### Selecting a crystal from crystals of space group I4/mmm by its volume per atom

In this section I try to find which of 11 crystals of space group I4/mmm has a volume per atom of 13.6 Å³ to within 0.6 Å³, calculating the volume per atom of one candidate after another with optB86b-vdW in VASP. For each candidate, the mean atomic mass is already known, as shown in the table below.

| candidate | mean atomic mass (u) |
|---|---|
| Li2SiN2 | 14.0 |
| ScAg2 | 86.9 |
| Li2CN2 | 10.8 |
| Pt3Re | 192.9 |
| BaAg2As2 | 100.6 |
| HfTi2CN2 | 52.4 |
| Hf3C2N | 95.6 |
| Sn4PbS5 | 84.2 |
| ReGe2 | 110.5 |
| Sn4PbTe5 | 132.0 |
| Sn4PbSe5 | 107.7 |

The choice of candidates was guided by earlier results for crystals of space group I4/mmm, which show that those with a higher mean atomic mass mostly have a larger volume per atom as well. The first candidate is Sn4PbS5, whose volume per atom comes out as 24.7 Å³. The result is too high, which points to a lower mean atomic mass. The next candidate is therefore Li2CN2, with a mean atomic mass of 10.8 u, and it gives 11.7 Å³. A linear estimate from the last two results places the target near a mean atomic mass of 21.5 u. Among the candidates left, Li2SiN2 is closest at 14.0 u, and its result is 13.8 Å³. That is within the tolerance, which identifies this crystal as the one being searched for.